## Searching crystals that contain nickel for one with the wanted density of states near the Fermi level

I went looking among 13 crystals that contain nickel for one with a density of states near the Fermi level of 1.177 states/eV per atom (tolerance 0.050 states/eV per atom), running FLEUR with PBE on one candidate after another. Before these calculations I had relaxed the crystal structures with LDA. The table below gives the mean atomic mass of each candidate, known before the search.

```json
[
  {"candidate": "GaNiAs", "structure": "half-Heusler", "mean atomic mass (u)": 67.78},
  {"candidate": "GaNiPd2", "structure": "Pmm2", "mean atomic mass (u)": 85.31},
  {"candidate": "Ni2Pt3Ru5", "structure": "P2/m", "mean atomic mass (u)": 120.80},
  {"candidate": "Ni4Si3Ge", "structure": "R3", "mean atomic mass (u)": 48.96},
  {"candidate": "NiCuRu2", "structure": "Cm", "mean atomic mass (u)": 81.09},
  {"candidate": "NiO", "structure": "zinc blende", "mean atomic mass (u)": 37.35},
  {"candidate": "FeNi2Pt", "structure": "Pmmm", "mean atomic mass (u)": 92.08},
  {"candidate": "Al4Ni2AgIr", "structure": "P4/mmm", "mean atomic mass (u)": 65.68},
  {"candidate": "Mn3NiN", "structure": "Pm-3m", "mean atomic mass (u)": 47.50},
  {"candidate": "NiPt", "structure": "CsCl type", "mean atomic mass (u)": 126.89},
  {"candidate": "FeCoNi4Pt2", "structure": "Pmmm", "mean atomic mass (u)": 92.46},
  {"candidate": "FeNi3Pt4", "structure": "P-4m2", "mean atomic mass (u)": 126.53},
  {"candidate": "NiPd", "structure": "R-3m", "mean atomic mass (u)": 82.56}
]
```

The choice was guided by earlier results on crystals that contain nickel: those with a higher mean atomic mass mostly also have a higher density of states near the Fermi level.

1. For Ni4Si3Ge, my first calculation, I got 0.337 states/eV per atom.
2. As the last result was too low, the search moved to a higher mean atomic mass and took Ni2Pt3Ru5 (120.80 u), giving 1.347 states/eV per atom.
3. That was too high. I tried FeNi2Pt next, with a mean atomic mass of 92.08 u, which is lower, and found 1.018 states/eV per atom.
4. Too low. Next I took FeCoNi4Pt2, whose mean atomic mass is higher (92.46 u), and got 1.183 states/eV per atom.

That makes this the crystal I was after, matching 1.177 states/eV per atom closely enough.